A band gap of 5.41 eV is wanted, within 0.20 eV. The candidates are 10 crystals that contain boron. Each is calculated in turn, with optPBE-vdW in VASP 6.6.1. Known values of mean atomic mass are given for all candidates in the following table.

<table>
<tr><th>candidate</th><th>mean atomic mass (u)</th></tr>
<tr><td>WB (I4_1/amd)</td><td>97.3</td></tr>
<tr><td>SiBPN4 (R3)</td><td>18.0</td></tr>
<tr><td>AlB2N3 (P3m1)</td><td>15.1</td></tr>
<tr><td>BP (zinc blende)</td><td>20.9</td></tr>
<tr><td>TiB (I4_1/amd)</td><td>29.3</td></tr>
<tr><td>B3SbAsP (Cm)</td><td>43.3</td></tr>
<tr><td>MnB (I4_1/amd)</td><td>32.9</td></tr>
<tr><td>Al2BAs3 (Imm2)</td><td>48.3</td></tr>
<tr><td>BN (wurtzite)</td><td>12.4</td></tr>
<tr><td>MoB (I4_1/amd)</td><td>53.4</td></tr>
</table>

For crystals that contain boron, earlier results indicate that a higher mean atomic mass mostly goes with a smaller band gap. The candidates are chosen with this in mind. First, AlB2N3 is calculated. The result is 3.27 eV. The result is too low. A lower mean atomic mass is therefore sought. BN is chosen (12.4 u), and it gives 5.43 eV. The target of 5.41 eV is met by this crystal. The search stops here.